Calculations with PET-MAD-S 1.6 in UPET, made one candidate at a time, are used to find which of 11 crystals that contain molybdenum reaches a Young's modulus of 455 GPa, within 10 GPa.

The formation energy of every candidate is known from earlier calculations and is listed here.

| candidate | structure | formation energy (eV/atom) |
|---|---|---|
| ZrWMoN3 | Cmc2_1 | -0.800 |
| MoAsP | Cm | -0.391 |
| HfNbMo2 | P2/m | -0.001 |
| TaMoN2 | P-3m1 | -0.801 |
| TaNbMo4 | Cmmm | -0.119 |
| Mo2SiP | P-6m2 | -0.534 |
| W3MoSi8 | Cmmm | -0.350 |
| ZrHfW2Mo2 | Imm2 | -0.136 |
| Hf3Mo3C2N4 | P3m1 | -0.774 |
| Pt2WMo | Pm | -0.201 |
| ScNbMo2 | P2/m | 0.079 |

For crystals that contain molybdenum, past results indicate that the formation energy and the Young's modulus tend to move in opposite directions. A higher formation energy therefore points to a lower Young's modulus, which informs the next choice.

We start with HfNbMo2, which gives 160 GPa. That is too low, so the next candidate should have a lower formation energy: ZrWMoN3, with -0.800 eV/atom. It gives 379 GPa. To bring the value up, the next choice has a lower formation energy: TaMoN2, at -0.801 eV/atom, giving 455 GPa. This crystal is the one the search set out to find.